The aim is to find the biaxial strain in the (010) plane at which the minimum direct gap of Si3SnO8 (C2/m) reaches 3.122 eV, within 0.020 eV. Calculations with PBEsol in VASP 6.6.1 are used to answer this. Runs can be carried out at -2, -1, 0, +1 and +2 %, and at no other settings.

At -1 %, the initial calculation yields 3.430 eV. With the result above the target and no direction yet known, a second run at +1 % is needed. It gives 3.211 eV. Drawing a straight line through the two most recent results puts the target near +1.8 %. The closest setting that can be used, +2 %, yields 3.118 eV. This meets the target: at +2 % the value is 3.118 eV, close enough to 3.122 eV, after three runs in total.